Going through crystals of three elements to match a Young's modulus

We're looking through 12 crystals of three elements for a Young's modulus of 293.3 GPa, with a tolerance of 10.0 GPa. The Young's modulus of each candidate is calculated with SevenNet-l3i5 in SevenNet as we go. So we start from what earlier calculations give for the mean nearest-neighbour distance of each candidate:

\begin{tabular}{lr}
\hline
candidate & mean nearest-neighbour distance (Å) \\
\hline
Mg2HgO3 (Immm) & 2.13 \\
Mn3Ni3Ge2 (R-3m) & 2.42 \\
CoCu3Ag (Imm2) & 2.51 \\
TiMnN2 (P6\_3/mmc) & 2.05 \\
NbRuO4 (Cmmm) & 2.03 \\
Y6Al2N (Fm-3m) & 2.58 \\
LiZnAs (half-Heusler) & 2.59 \\
Co5NiRu (Cm) & 2.46 \\
GaAlAs2 (P-4m2) & 2.49 \\
ZnCd2F6 (P-3m1) & 2.25 \\
Si7SnC8 (P3m1) & 1.91 \\
LaCr2B6 (Immm) & 1.98 \\
\hline
\end{tabular}

Going by earlier results for crystals of three elements, those whose mean nearest-neighbour distance is larger mostly have a Young's modulus that is lower. That steers the next pick.

Starting with LiZnAs, we get a Young's modulus of 77.0 GPa.

This undershoots. The search turns to NbRuO4, whose mean nearest-neighbour distance is smaller at 2.03 Å. The result is 194.2 GPa.

The result lies below the target. The next candidate therefore has a smaller mean nearest-neighbour distance, namely Si7SnC8 at 1.91 Å, and gives 292.4 GPa.

Here we have it: this crystal is the one we wanted.